Runs in Quantum ESPRESSO with PBEsol are used to find the biaxial strain in the (0001) plane at which the elastic constant C12 of MgCN2 (R-3m) comes to 44.96 GPa, to within 0.70 GPa. The available settings are -1.2, 0, +1.2 and +2.4 %, and no others.

First run at +2.4 %: the result is 36.27 GPa. The first run used the setting at one end of the range, and its value was too low. Only settings on one side remain, so 0 % is next. It gives 45.21 GPa.

The result is within the tolerance. The search is complete after two runs. Exactly 44.96 GPa would lie at roughly +0.07 %, by interpolation between runs.